**Finding the strain along [001] under uniaxial stress that gives Ga2Au (antifluorite) the wanted c-axis Drude plasma energy**

In this exercise, the strain along [001] under uniaxial stress is varied until the c-axis Drude plasma energy of Ga2Au (antifluorite) lies within 0.02 eV of 7.91 eV. The c-axis Drude plasma energy is calculated with PBEsol in the unnamed plane-wave code. You may choose from -2.4, -1.2, +1.2 and +2.4 %, and no other settings are possible.

At +1.2 %, the first run gives 7.78 eV.

At this point the result is too low, but one run cannot show the direction. A second run at +2.4 % yields 7.90 eV. This result lies within the tolerance, and the search ends here.